### Selecting crystals that contain tungsten by shear modulus

For 10 crystals that contain tungsten, the question is which one has a shear modulus of 230 GPa within 6 GPa. Runs use PET-OMat-S with UPET, one crystal at a time.

The table lists the formation energy of every candidate, taken from earlier calculations.

```
candidate         formation energy (eV/atom)
TiTaW2 (P4mm)                        -0.0187
PdWGe (P-62m)                         0.1374
Ta2W3CN4 (P3m1)                      -0.5652
NbCrW2AsP (P4mm)                     -0.1336
W3Mo5N8 (P-3m1)                      -0.4204
VWN2 (P3m1)                          -0.7525
TaReW2 (F-43m)                       -0.1498
NbW (CsCl type)                      -0.0131
HfW5Si9 (Fmm2)                       -0.2158
NbWSi2 (R-3m)                         0.1539
```

The candidates are crystals that contain tungsten. Earlier results for crystals that contain tungsten indicate that a higher formation energy mostly comes with a lower shear modulus, and this guides which candidate is tried.

HfW5Si9 comes first and gives 117 GPa.

This is too low, so a crystal with a lower formation energy is next: VWN2, with -0.7525 eV/atom. It gives 233 GPa.

This crystal is the one that was looked for. No further candidates are checked.